We want to find the pressure at which the mean nearest-neighbour distance of Rb2CuSbCl6 (P-3m1) reaches 2.6998 Å, within 0.0050 Å. We answer this with calculations using PBEsol in VASP 6.6.1. Only the following settings are possible for the runs: 0, 1.5, 3, 4.5 and 6 GPa.

We start at 0 GPa. The result is 2.7573 Å. The result was too high, so the setting had to change. From physics, pressure usually brings the atoms closer together. This points to 1.5 GPa, which gave 2.7269 Å. A straight line through the last two runs reaches the target at about 2.8 GPa. The nearest setting we can use is 3 GPa. It gives 2.7010 Å. That is close enough to the target of 2.6998 Å. The search stops here.